Hf3N2 (R-3m): finding the share of Hf replaced by Zr that gives the wanted volume per atom

At what share of Hf replaced by Zr does the volume per atom of Hf3N2 (R-3m) reach 14.296 Å³, within 0.040 Å³? We answer this with r2SCAN calculations in VASP 6.6.1. Keep the available settings in mind. They are 0, 16.7, 66.7, 83.3 and 100 %, and nothing in between.

First run: at 83.3 %, we get 14.430 Å³.

The result is too high. To see which way to go, we need a second run. At 16.7 % we get 13.891 Å³.

From the last two runs, a linear estimate puts the target at about 67 %. We take 66.7 %, the closest available. It gives 14.293 Å³.

This is close enough to the target of 14.296 Å³, and we stop after three runs.